**Search over share of Ge replaced by Si for a target density of Ge2Pb (P-6m2)**

For Ge2Pb (P-6m2), the question was at which share of Ge replaced by Si its density would equal 5.69 g/cm³, within 0.05 g/cm³. It was answered with PET-OMat-S calculations run in UPET. Only 0, 12.5, 62.5, 75 and 100 % were available as settings for the runs.

The first calculation was done at 12.5 % and gave 6.34 g/cm³. The value exceeded the target, and one run alone gave no direction. A run at 75 % followed and gave 5.69 g/cm³. The result matched the target of 5.69 g/cm³ within the tolerance, and no further runs were made.